# Screening crystals with the spinel structure for a wanted volume per atom

Which of these 14 crystals with the spinel structure has a volume per atom of 15.83 Å³, to within 0.70 Å³? We work through them one at a time with PBE in VASP.

For every candidate we already know the mean atomic mass. It is listed below.

| candidate | mean atomic mass (u) |
|---|---|
| CuIr2S4 | 82.32 |
| K2WO4 | 46.58 |
| Li2ZnCl4 | 31.58 |
| CaLu2S4 | 74.04 |
| MgAl2O4 | 20.32 |
| MgIn2S4 | 54.60 |
| Ni2CuS4 | 44.17 |
| Mn2CdS4 | 50.08 |
| CaY2S4 | 49.45 |
| Lu2CdS4 | 84.37 |
| ZnAl2O4 | 26.19 |
| HgAl2Se4 | 81.49 |
| Cr2CoO4 | 32.42 |
| Al2CdTe4 | 96.68 |

For crystals with the spinel structure, earlier results show a volume per atom that is mostly larger where the mean atomic mass is higher. We let this guide which candidate to try.

Our first calculation is for CuIr2S4: 17.49 Å³. Above target, so we go to CaLu2S4, whose mean atomic mass is lower at 74.04 u. Result: 25.95 Å³. The value for CaLu2S4 moved the wrong way, which shows that the mean atomic mass is not the whole story. We keep going. To bring the value down we choose a lower mean atomic mass: Cr2CoO4 has 32.42 u and gives 10.51 Å³. Fitting a straight line to the last two results gives an estimated mean atomic mass of 46.76 u. K2WO4, at 46.58 u, is the best match left. It yields 18.45 Å³. A straight line through the last two results puts the target at a mean atomic mass of about 41.91 u. Of the candidates left, Ni2CuS4 comes nearest (44.17 u), and it gives 15.78 Å³. The result lies within the tolerance, so this crystal is the one we wanted.